The aim is to find the biaxial strain in the (001) plane at which the phonon-limited electron mobility at 300 K of ZnSe (zinc blende) reaches 817 cm²/(V s) within 3 cm²/(V s). Each run uses PBEsol in Quantum ESPRESSO. Mobilities combine HSE06 bands (VASP) with GGA electron–phonon couplings (Quantum ESPRESSO). Only the settings -2, -1, 0, +1 and +2 % are available for calculation.

At −1 %, the first run yields 811 cm²/(V s). This value is too low. One run does not show which way to move, so a second run is made at +1 %. It gives 778 cm²/(V s). The value moved further from the target. The next run is therefore at −2 %, on the other side. It yields 827 cm²/(V s). The search stops at the neighbouring settings −2 % and −1 %. The target of 817 cm²/(V s) lies between the two results. Neither of them is within the tolerance. We report −1 % as the closest, with 811 cm²/(V s). A straight-line estimate between the two gives about −1.4 %.

The runs described above are summarized below in the order in which they were performed.

| strain (%) | electron mobility at 300 K (cm²/(V s)) |
|---|---|
| −1 | 811 |
| 1 | 778 |
| −2 | 827 |